The question is which share of In replaced by Al brings the mean nearest-neighbour distance of GaIn3AsP3 (Cm) to 2.4464 Å, within 0.0060 Å. Each run uses SevenNet-0 in SevenNet 0.13.0. Only the settings 0, 33.3, 66.7 and 100 % are available for runs.

The search starts at 100 % and gets 2.3898 Å. The first run used the extreme setting and gave a value that is too low, so only settings on one side remain. The next is 33.3 %, which gives 2.4462 Å. The result lies within tolerance, and the search is complete after two runs.